**Which of the crystals of space group P4/mmm that contain rhodium comes closest to a target density**

Among 10 crystals of space group P4/mmm that contain rhodium, which one reaches a density of 6.939 g/cm³, within 0.200 g/cm³? Candidates are calculated one by one with SevenNet-l3i5 in SevenNet.

The table lists the known mean atomic mass for each candidate.

```
candidate,mean atomic mass (u)
Al4Fe2CoRh,47.7
AlCu2Rh,64.2
NbRhIr2,145.1
AlCuRh2,74.1
NbNi2Rh,78.3
Ti2PtRh,98.4
Al4CuRh,45.7
Al2NiRh,53.9
CoRh,80.9
Al2PtRh,88.0
```

Earlier results for crystals of space group P4/mmm that contain rhodium show that those with a higher mean atomic mass mostly have a higher density, which helps guide the choice.

I began with Al4Fe2CoRh and got a density of 6.426 g/cm³. Since the result is below the target, I picked Al2NiRh, with a higher mean atomic mass of 53.9 u, and got 6.878 g/cm³. Close enough: this is the crystal that was wanted.